**Biaxial strain in the (001) plane as a route to a target in-plane stress in InSnTe2 (P4/mmm)**

To find the biaxial strain in the (001) plane that brings the in-plane stress of InSnTe2 (P4/mmm) to 1.1 GPa within 0.1 GPa, runs with PBEsol in VASP are made at several settings. Runs could be performed at -1, -0.5, +0.5 and +1 % and at no other settings.

At -1 %, the first run yields -0.9 GPa. Here the value was too low, and more stretching needs more tensile stress. The next setting chosen on that basis was -0.5 %, giving -0.4 GPa. A straight line through the last two runs reaches the target at about +1.00 %. The nearest available setting is +1 %, which gives 1.1 GPa. The result falls within the tolerance, which concluded the search.